The question is at which pressure the bulk modulus of GaAs (zinc blende) reaches 87.97 GPa, to within 2.00 GPa. Calculations with Quantum ESPRESSO 7.5 at the PBEsol level are used to answer it. Calculations are, however, available only at 0, 2, 4 and 8 GPa, so the answer must be drawn from these settings alone.

At 0 GPa, the calculation yields 69.87 GPa. At the extreme setting tried first, the value came out too low. This leaves only the settings on one side of it, and of these 2 GPa is the next to be tried, yielding 78.95 GPa. On a linear estimate, the target should be met at approximately 4.0 GPa. The closest setting on offer is 4 GPa, and there the result is 87.34 GPa. This falls within the tolerance, and the search concludes after three runs.